Using PET-MAD-S 1.6 in UPET 0.3.1, we search for the pressure at which the lattice parameter c of MgAlNi6C2 (P4/mmm) comes to 7.473 Å, allowing a deviation of 0.009 Å. We can run the calculation only at 0, 5, 10 and 15 GPa.

The search opens with a run at 0 GPa. It yields 7.543 Å.

The value so far is too high. Since pressure usually shortens the lattice parameters, the next run moves to 5 GPa, which gives 7.477 Å.

With this value inside the tolerance, the search stops. It takes two runs in all.